Searching crystals that contain tin for a target mean nearest-neighbour distance

This search looks among 8 crystals that contain tin for one whose mean nearest-neighbour distance equals 2.23 Å, within 0.03 Å. Candidates are calculated one after the other with SevenNet-l3i5+D3(BJ) in SevenNet. Each candidate's mean atomic mass is already known. The table below lists these values.

<table>
<tr><th>candidate</th><th>structure</th><th>mean atomic mass (u)</th></tr>
<tr><td>HfSnSe2S2</td><td>P3m1</td><td>86.54</td></tr>
<tr><td>SiSn</td><td>Pmma</td><td>73.40</td></tr>
<tr><td>ZnAl2SnO6</td><td>P-3m1</td><td>33.40</td></tr>
<tr><td>Zn4SiSnO8</td><td>I-4</td><td>38.31</td></tr>
<tr><td>Ge5SnN8</td><td>R-3m</td><td>42.42</td></tr>
<tr><td>Cd3Sn3Se5S</td><td>P3m1</td><td>93.36</td></tr>
<tr><td>BaSnO2</td><td>P2_1/c</td><td>72.01</td></tr>
<tr><td>BaTi2SnO6</td><td>Amm2</td><td>44.78</td></tr>
</table>

Earlier results for crystals that contain tin show that those with a higher mean atomic mass mostly have a larger mean nearest-neighbour distance. The next candidate is chosen with this in mind.

1. The first calculation is for BaTi2SnO6. Its mean nearest-neighbour distance comes out as 2.00 Å.
2. The last result falls short of the target, so BaSnO2 is calculated next, with a higher mean atomic mass of 72.01 u. It gives 2.24 Å.

The search is complete after two runs, because this crystal matches the target within the tolerance.